# Tuning the strain normal to the plane of Zn2TeSe (P-4m2) by means of the biaxial strain in the (100) plane

At what biaxial strain in the (100) plane does the strain normal to the plane of Zn2TeSe (P-4m2) reach −0.32 %, to within 0.07 %? This is answered with a series of PBE calculations in the unnamed code. The permitted settings are fixed at -1, -0.5, +0.5 and +1 %, and no other values can be requested.

Starting at −0.5 % gives a value of 0.37 %.

Because a crystal that is stretched in a plane usually gets thinner across it and the current value is too high, the workflow selects +0.5 % as the next setting. It returns −0.31 %.

With this value inside the tolerance, the workflow finishes.